# On the pressure required for a given density in InBSb2 (R3m)

This page records a search for the pressure that brings the density of InBSb2 (R3m) to 6.52 g/cm³ (tolerance 0.03 g/cm³), using PET-OMAD-S as implemented in UPET 0.3.1. Only the following settings can be computed: 0, 1.5, 3 and 4.5 GPa.

The value obtained at 1.5 GPa, the starting point, is 6.26 g/cm³.

The result up to this point is too low. Given that pressure raises the density, the setting 3 GPa is taken next, and it gives 6.42 g/cm³.

Fitting a straight line to the two most recent points suggests about 3.9 GPa. The closest setting that can be used is 4.5 GPa, where the result is 6.59 g/cm³.

Neither 3 GPa nor 4.5 GPa, the two neighbouring settings whose results enclose 6.52 g/cm³, comes within the tolerance. The nearer result belongs to 4.5 GPa and amounts to 6.59 g/cm³. A linear estimate between the two points gives about 3.9 GPa for the target.